Of 11 crystals of space group P-3m1, one is sought whose minimum optical phonon frequency comes to 77.89 cm⁻¹, within 2.00 cm⁻¹. Each candidate is calculated in turn with SevenNet-l3i5+D3(BJ) in SevenNet 0.13.0.

From earlier calculations, the candidates have the following values of bulk modulus:

| candidate | bulk modulus (GPa) |
|---|---|
| Na3LiS4 | 30.5 |
| CeCuSiH | 110.4 |
| YGa2InO6 | 166.4 |
| ScAl2GaO6 | 208.4 |
| LuScAl2O6 | 194.6 |
| ScAl2InO6 | 195.2 |
| LaScAl2O6 | 163.0 |
| AlGa2InO6 | 192.0 |
| ScAlCu2O4 | 155.9 |
| Al2Cd2Se5 | 39.7 |
| LuScF6 | 98.2 |

Among crystals of space group P-3m1, a higher bulk modulus has mostly gone with a higher minimum optical phonon frequency in earlier results, and the search uses this as a guide. For the first candidate, LuScF6, the minimum optical phonon frequency comes out as 55.71 cm⁻¹. This is too low, so the next candidate has a higher bulk modulus: LaScAl2O6, at 163.0 GPa. It gives 106.21 cm⁻¹. A straight line through the two latest results gives about 126.7 GPa for the bulk modulus. The nearest candidate left, CeCuSiH at 110.4 GPa, gives 84.05 cm⁻¹. After three runs, no crystal has been found. The results and the guiding rule place the bulk modulus of the wanted crystal between 98.2 GPa and 110.4 GPa. None of the remaining candidates has a bulk modulus in this interval. The nearest value, 84.05 cm⁻¹, belongs to CeCuSiH.